Which of 14 crystals of space group P3m1 has a minimum direct gap of 2.16 eV, within 0.08 eV? To answer this, the candidates are calculated one at a time with WC in FLEUR MaX-R8.1. Before these calculations, the structures were relaxed with LDA.

The table lists each candidate with its mean atomic mass, which is already known.

```
candidate  mean atomic mass (u)
Al3AsP2                   36.30
CdPbTe2                  143.70
YGa5N6                    43.46
Cd2TeSe                  107.85
Al2CS                     24.51
AlIn2Sb3                 103.65
Ga2CS                     45.88
CdPbS2                    95.93
In3AsP2                   80.22
ScGa5N6                   39.80
Ga5InN6                   45.62
YScAlN3                   33.81
SiGe                      50.36
ScAlInN3                  38.13
```

Earlier work on crystals of space group P3m1 gives a rule. A higher mean atomic mass mostly means a smaller minimum direct gap. The search follows this rule.

First, Al3AsP2 is calculated. The result is 2.41 eV. This lies above the target. A crystal with a higher mean atomic mass is tried next: Ga2CS, at 45.88 u. The result is 1.41 eV. A linear estimate from the last two results places the target near a mean atomic mass of 38.70 u. The closest remaining candidate is ScAlInN3 (38.13 u). It gives 2.21 eV. The value is close enough to 2.16 eV. This crystal is therefore the answer.